Which of the crystals that contain germanium has the minimum direct gap I want?

My aim was a crystal with a minimum direct gap of 1.275 eV, within 0.100 eV, chosen from 8 crystals that contain germanium. I calculated each candidate's minimum direct gap in turn with G0W0@HSE06 in VASP. I used crystal structures that had already been relaxed with r2SCAN+rVV10.

The mean atomic mass is already known for all candidates, as listed here:

| candidate | mean atomic mass (u) |
|---|---|
| ScGe2SbTe5 (P3m1) | 106 |
| Ge4Te3Se (Pm) | 94 |
| SiGe4C3 (Pmm2) | 44 |
| GeH4 (C2/c) | 15 |
| Ge3Te2Se (P3m1) | 92 |
| GeC (P6_3/mmc) | 42 |
| GeH4 (P2_12_12_1) | 15 |
| ScGe2BiTe5 (P3m1) | 115 |

Among crystals that contain germanium, earlier results suggest that a higher mean atomic mass mostly goes with a smaller minimum direct gap. That gave me a way to choose. First up is GeH4 (C2/c), with a minimum direct gap of 3.255 eV. Since the value is too high, I chose GeC, with a mean atomic mass of 42 u, which is higher. The result is 1.192 eV. With this, the search is over: this crystal is the one I was after.